Our aim was to locate the thickness of a film with (11-20) faces at which GaInSb2 (R3m) has an ionisation energy of 4.572 eV, allowing a deviation of 0.010 eV, and we did this through a series of PBE calculations in the unnamed code. The set of settings we were able to run comprises 4.5, 6.8, 9.1 and 11.4 Å and nothing else.

At 4.5 Å, the first calculation returned 4.832 eV. Since the first result was too high and had come from a setting at the edge of the range, every remaining candidate lay on a single side of it. The search moved to 6.8 Å, and this run gave 4.609 eV. Because the last step was too short, we took the next one further in the same direction, to 9.1 Å, and obtained 4.572 eV. Since this is within the tolerance, the search was complete.